This entry seeks, among 8 crystals that contain sodium, one with a formation energy of −1.8535 eV/atom, within 0.0800 eV/atom. The formation energy is calculated for one candidate at a time with WC in SIESTA. Known values of the volume per atom from earlier calculations are collected for all candidates here.

```
candidate   structure  volume per atom (Å³)
NaHf2BiO6      P4/mmm                  13.5
NaTi2O4          Pnma                  10.4
Na2Li           P-3m1                  31.7
NaTi2O4          Imm2                  12.0
NaLiS2           P3m1                  19.3
Na6S5O             P3                  21.7
K4NaCl5          R-3m                  29.0
BaNaRePbO6      F-43m                  13.8
```

Among crystals that contain sodium, a larger volume per atom has mostly gone with a higher formation energy in earlier results, and the search uses this to choose.

1. The first candidate is NaTi2O4 (Pnma), with a formation energy of −3.0249 eV/atom.
2. Since the result falls short of the target, NaLiS2 follows, its volume per atom being larger at 19.3 Å³. The result is −0.9579 eV/atom.
3. Joining the two latest results by a straight line points to a volume per atom of roughly 15.4 Å³. BaNaRePbO6, with 13.8 Å³, is nearest among those left and yields −2.0048 eV/atom.

No match was found. Judging by the results gathered and the rule used to steer the search, the expected volume per atom lies between 13.8 Å³ and 19.3 Å³, but none of the candidates not yet tried falls within it. Of the crystals computed, BaNaRePbO6 came closest, at −2.0048 eV/atom.